## Dependence of the density of Pt (hcp) on the biaxial strain in the (0001) plane

The aim is to find the biaxial strain in the (0001) plane at which the density of Pt (hcp) reaches 20.1 g/cm³, within 0.1 g/cm³. Calculations with MACE-MPA-0 in MACE are used to answer this. Calculations are available only at the settings 0, +1.5, +3 and +4.5 %.

The initial run is made at 0 % and gives 20.4 g/cm³. It is established that stretching a crystal usually lowers its density. Since the value so far is too high, the search moved to +3 %, where the calculation gave 19.9 g/cm³. A straight line fitted to the previous two runs crosses the target at about +1.8 %. The next calculation uses the closest available setting, +1.5 %, and yields 20.1 g/cm³. The result falls within the tolerance, which ends the search after three runs.